## Which of the bromine-doped crystals has the wanted change in volume per atom

Search over 9 bromine-doped crystals. Target change in volume per atom: 2.93 % within 0.10 %. Each candidate is a separate PBE calculation in the unnamed code. Table of distances to the site's neighbours, one per candidate, from earlier calculations:

| candidate | crystal structure | defect | mean distance to neighbours (Å) |
|---|---|---|---|
| BeCdTeSe | P3m1 | Br-doped, cell of 36 atoms | 2.82 |
| Cr4AlCuTe8 | F-43m | Br-doped, cell of 28 atoms | 2.89 |
| NaSc2AgTe4 | P4/mmm | Br-doped, cell of 32 atoms | 3.11 |
| InBTeF4 | F-43m | Br-doped, cell of 28 atoms | 3.28 |
| Zn2Cd2SeS3 | P3m1 | Br-doped, cell of 32 atoms | 2.82 |
| Ga2S3 | Cc | Br-doped, cell of 30 atoms | 2.50 |
| CaTe | rock salt | Br-doped, cell of 32 atoms | 3.25 |
| SnPb4Te2S3 | Fmm2 | Br-doped, cell of 30 atoms | 3.27 |
| Mo6SnS8 | R-3 | Br-doped, cell of 30 atoms | 2.58 |

Guide for this search: among bromine-doped crystals, those with a larger distance to the site's neighbours mostly have a smaller change in volume per atom. This comes from earlier results.

First: Br-doped BeCdTeSe. Result: 1.25 %. That is too low. Next comes a crystal with a smaller distance to the site's neighbours: Br-doped Ga2S3, at 2.50 Å. It gives 2.97 %. The target was 2.93 %. This crystal meets it. No further candidates are needed.